The volume per atom of MgAuPd6 (P4/mmm) is to reach 16.46 Å³, within 0.04 Å³, by a suitable choice of biaxial strain in the (110) plane. Calculations with EAM in LAMMPS find it. Runs are possible only at 0, +1.5, +3 and +4.5 %.

The first run, at 0 %, gives 15.68 Å³. So far the result is too low, and stretching a crystal usually gives it more volume. This points to +3 %, which gives 16.16 Å³. A linear estimate gives about +4.9 %. The nearest setting that can be run is +4.5 %. It gives 16.46 Å³. This matches 16.46 Å³ within the tolerance, which ends the search.